A target effective hole mass among crystals of space group P4mm

One candidate at a time, r2SCAN calculations in GPAW 26.7.0 give the effective hole mass of 13 crystals of space group P4mm, until one reaches 0.37 mₑ within 0.02 mₑ.

Earlier calculations provide the band gap for the candidates as follows.

```
candidate	band gap (eV)
ScAl2InN4	1.007
ZrSnPb2O6	2.795
Na2Cu2TeSe	0.724
Li2Cu2TeSe	1.182
YScIn2N4	1.012
BaZrTiSnO6	1.458
HfTiPb2O6	2.822
ZrHfSn2O6	1.633
Y2ScInN4	0.849
YSc2InN4	0.809
YScAl2N4	0.642
NaTi2BiO6	2.799
SnPbCl2F2	2.889
```

Earlier results for crystals of space group P4mm show that those with a larger band gap mostly have a larger effective hole mass. The search uses this to choose the next candidate. First calculated is ZrHfSn2O6. Its effective hole mass comes out as 0.54 mₑ. The result lies above the target. Next is YScIn2N4, whose band gap of 1.012 eV is smaller, and the calculation gives 0.74 mₑ. Against expectation, YScIn2N4 moves the result away from the target. Since band gap does not account for everything, the search proceeds. With the value too high, YScAl2N4 follows, with a smaller band gap of 0.642 eV. It yields 0.39 mₑ. The target is met by YScAl2N4, at 0.39 mₑ, after three runs.